The aim is to find the number of layers at which the minimum direct gap of MoSe2 (R3m) equals 1.570 eV to within 0.020 eV. Calculations were performed with r2SCAN+rVV10 in VASP. Structural relaxation was carried out beforehand with PBE+D3(BJ). Calculations are available only at 1, 2, 3 and 5 layers.

At 3 layers, the first calculation yields 1.503 eV. Too low. With only one run, the direction is unknown, so 5 layers was tried next. The result is 1.349 eV. The direction of the last step was wrong. Reversing it, the run at 2 layers gives 1.580 eV. The result agrees with the target of 1.570 eV within the tolerance, so no further runs were made.